This search runs through 11 crystals that contain oxygen one by one. It stops at a refractive index of 2.05, within 0.03. All calculations use AM05 in VASP.

Earlier calculations give the minimum direct gap of each candidate:

```
candidate         structure  minimum direct gap (eV)
Ca2SiO4              I4/mmm                      5.1
SiO2                   Pa-3                      4.5
SrTiO3                 P4mm                      2.3
SrSiO3     cubic perovskite                      3.6
Be4Se3O               P-43m                      1.6
HfGeO4                I-4m2                      3.3
MgTiO3                 P4mm                      3.2
Sr2SiO4              I4/mmm                      4.6
LaGaO3                 R-3c                      3.9
BeO                P4_2/mnm                      7.2
TiSiO4                F-43m                      4.3
```

For crystals that contain oxygen, minimum direct gap and refractive index tend to move in opposite directions. Earlier results show a larger minimum direct gap mostly paired with a lower refractive index. This steers the choice.

1. The search starts with Ca2SiO4. The result is 1.94.
2. The value lies below the target. A candidate with a smaller minimum direct gap is needed. SiO2, at 4.5 eV, gives 2.01.
3. Fitting a straight line to the last two points gives a minimum direct gap of about 4.2 eV. TiSiO4, at 4.3 eV, is the nearest match left. It yields 1.61.
4. Against expectation, TiSiO4 moved the result away from the target. The minimum direct gap does not explain everything. With the result below the target, Be4Se3O is chosen for its smaller minimum direct gap of 1.6 eV. It gives 2.47.
5. A straight line through the last two results puts the target at a minimum direct gap of about 2.9 eV. Of the remaining candidates, MgTiO3 comes nearest, at 3.2 eV. It gives 2.02.

This crystal meets the target of 2.05. The search stops.